The question was at which strain along [010] under uniaxial stress the uniaxial stress of MgSiAs2O8 (Amm2) comes to -5.85 GPa, within 0.50 GPa. I answered it by calculations with PBEsol in VASP. As it stands, we can compute results at -2, -1, +1 and +2 % and at no other settings.

The starting point was +1 %, where the result was 2.57 GPa.

With the result too high, I relied on the fact that more stretching needs more tensile stress. That points towards -1 %, which gave -2.78 GPa.

On a straight line through the two latest runs, the target falls at about -2.1 %. The run at -2 %, the closest available, gave -5.75 GPa.

As this is within the tolerance, no further runs were needed. The search took three runs in total.